The task is to find which of 10 crystals that contain indium has an elastic constant C33 of 87.1 GPa, to within 3.0 GPa. We work through the candidates one by one. The calculations use PET-MAD-S 1.6 in UPET.

For each candidate, the mean nearest-neighbour distance is already known from earlier calculations. The table shows these values.

| candidate | structure | mean nearest-neighbour distance (Å) |
|---|---|---|
| Zn2In3Ag3 | P-6m2 | 2.8362 |
| GaInP2 | P-4m2 | 2.4245 |
| MgTi4InC2 | P-6m2 | 2.3513 |
| NaIn2 | P6_3/mmc | 3.0263 |
| AlInTe2 | R-3m | 2.9679 |
| AlIn2SbAs2 | P3m1 | 2.5817 |
| Ga2In2N3F3 | R3 | 1.9775 |
| Al3In3Sb5As | P3m1 | 2.6891 |
| Al2InAsP4 | P3m1 | 2.3836 |
| GaIn2As3 | I-4m2 | 2.5611 |

Among crystals that contain indium, a larger mean nearest-neighbour distance mostly goes with a lower elastic constant C33. This is known from earlier results. It guided my choice.

The first candidate is Al2InAsP4. Its elastic constant C33 comes out as 119.3 GPa. The result is above the target. The next candidate should have a larger mean nearest-neighbour distance. We choose GaIn2As3, at 2.5611 Å. It gives 86.4 GPa. It meets the target within the tolerance. The search needed two runs to find this crystal.